## Picking from crystals of space group Cc that contain sulfur by band gap

11 crystals of space group Cc that contain sulfur. Looking for a band gap of 1.75 eV (within 0.10 eV). One calculation per candidate, PBE in the unnamed code.

Each candidate already has a calculated volume per atom. The values are below.

```
candidate,volume per atom (Å³)
Ag2GeS3,22.91
Li2GeS3,20.79
Al2S3,22.51
Ga2Te2S,30.40
In2S3,28.07
Au2BiSbS4,33.98
Ga2S3,22.86
Li2GeSe2S,22.96
GaCuSeS,20.83
ScBS2O,15.05
ScBSO2,12.69
```

Among crystals of space group Cc that contain sulfur, earlier results link a larger volume per atom to a smaller band gap in most cases. The choice follows this.

First calculation, Ag2GeS3: 0.30 eV.

Too low a result points to a smaller volume per atom, and ScBSO2, at 12.69 Å³, is calculated next, yielding 3.08 eV.

Linear estimate: volume per atom near 17.58 Å³. Nearest remaining candidate is ScBS2O, at 15.05 Å³. Got 2.12 eV.

Too high. Next comes Li2GeS3, whose volume per atom is larger at 20.79 Å³. Its result is 2.39 eV.

Li2GeS3 moved away from the target, against the rule of thumb. So volume per atom is not all that counts. Search continues. Over target, so larger volume per atom next. Candidate Ga2S3, volume per atom 22.86 Å³. Result: 1.67 eV.

The crystal we looked for is found. The search ends.